Our goal is a crystal with a lattice parameter a of 5.7551 Å, within 0.0100 Å, among 15 crystals of space group P4/mcc that contain oxygen. With MACE-MPA-0 in MACE, we calculate one candidate at a time until we find one. For each candidate we already know the mean atomic mass, as listed below.

\begin{tabular}{lr}
\hline
candidate & mean atomic mass (u) \\
\hline
Sr2ZrSnO6 & 48.1 \\
Sr2TiSnO6 & 43.8 \\
Sr2NbRuO6 & 46.5 \\
Sr2RuSnO6 & 49.1 \\
NbRuPb2O6 & 70.4 \\
Sr2HfSnO6 & 56.8 \\
Sr2ZrHfO6 & 54.1 \\
La2AlGaO6 & 47.1 \\
Sr2HfTaO6 & 63.1 \\
NbO4 & 31.4 \\
Sr2HfTiO6 & 49.8 \\
Sr2TiRuO6 & 42.0 \\
Sr2GaSbO6 & 46.3 \\
Sr2TiIrO6 & 51.1 \\
Sr2ZrTiO6 & 41.0 \\
\hline
\end{tabular}

The choice of candidates is guided by earlier results for crystals of space group P4/mcc that contain oxygen, in which a higher mean atomic mass mostly comes with a larger lattice parameter a.

Our first choice is Sr2TiRuO6. Its lattice parameter a is 5.6063 Å.

Because the value is below the target, we look for a higher mean atomic mass and take Sr2GaSbO6 (46.3 u). Its result is 5.6246 Å.

The result lies below the target. Following the rule of thumb, we pick a crystal whose mean atomic mass is higher, namely Sr2TiIrO6 (51.1 u), and obtain 5.6011 Å.

Contrary to the rule of thumb, Sr2TiIrO6 takes us further from the target. Clearly the mean atomic mass does not decide everything, and the search goes on. Since we are below the target, the next candidate should have a higher mean atomic mass. We choose Sr2HfSnO6, whose mean atomic mass is 56.8 u, and get 5.7578 Å.

The search among the crystals is complete, since this one meets the target of 5.7551 Å.